We want to find, among 13 crystals of space group P-3m1 that contain oxygen, one whose density of states near the Fermi level is 0.465 states/eV per atom to within 0.030 states/eV per atom. Each candidate is calculated in turn with rev-vdW-DF2 in VASP 6.6.1. For each candidate, the volume per atom is known from earlier work, and the table below summarises it.

| candidate | volume per atom (Å³) |
|---|---|
| Ge2Bi2O5 | 15.4 |
| Ge2Sb2O5 | 14.8 |
| PtH2O2 | 8.9 |
| CoH2O2 | 7.7 |
| V2Ge2O5 | 12.0 |
| Hg2Sb2O5 | 15.2 |
| Mn2Ge2O5 | 11.7 |
| MoO2 | 11.6 |
| Ni2Ge2O5 | 12.0 |
| Cr2Ge2O5 | 11.6 |
| Ge2As2O5 | 13.2 |
| Sn2Sb2O5 | 16.1 |
| Fe2Ge2O5 | 12.1 |

Since earlier results for crystals of space group P-3m1 that contain oxygen show that those with a larger volume per atom mostly have a lower density of states near the Fermi level, we let the volume per atom guide which candidate comes next.

1. The search begins with CoH2O2, at 0.918 states/eV per atom.
2. The target lies below this value. The next crystal should have a larger volume per atom, and Mn2Ge2O5, at 11.7 Å³, is chosen. Its result is 0.464 states/eV per atom.

That matches the target of 0.465 states/eV per atom closely enough, and this crystal is the one the search was after.